Here the question is at which biaxial strain in the (001) plane the density of Na3SbSe4 (I-43m) comes to 4.10 g/cm³ (within 0.01 g/cm³). Calculations with PBEsol in the unnamed code provide the answer. Runs are available at -1, 0, +1 and +2 % and at no other settings.

The first run, at 0 %, gives 4.14 g/cm³. The value so far is too high. Since stretching a crystal usually lowers its density, the next run moved to +1 %, which gave 4.09 g/cm³. The result falls within the tolerance, so this setting is the one we keep. By interpolation between the runs, the setting for exactly 4.10 g/cm³ is about +0.80 %.